# The share of Sb replaced by Bi at which Li3Sb (Fm-3m) attains a given density

The question is at which share of Sb replaced by Bi the density of Li3Sb (Fm-3m) reaches 5.0 g/cm³, within 0.1 g/cm³. Calculations with PET-OMAD-S in UPET 0.3.1 provide the answer. Only the settings 0, 33.3, 66.7 and 100 % can be examined, as the runs are restricted to these values.

Starting at 100 %, the calculation gives 5.2 g/cm³.

With the first run placed at one end of the range of settings and its result too high, the remaining candidates all lay on one side, and the following run, at 33.3 %, gave 4.1 g/cm³.

As the target lies between the results for 33.3 % and 100 %, the intermediate setting 66.7 % was calculated, with the result 4.6 g/cm³.

No available setting meets the target of 5.0 g/cm³ within the tolerance. It falls between the results of the adjacent settings 66.7 % and 100 %, of which 100 % comes closest with 5.2 g/cm³. Linear interpolation between them places the target at roughly 89 %.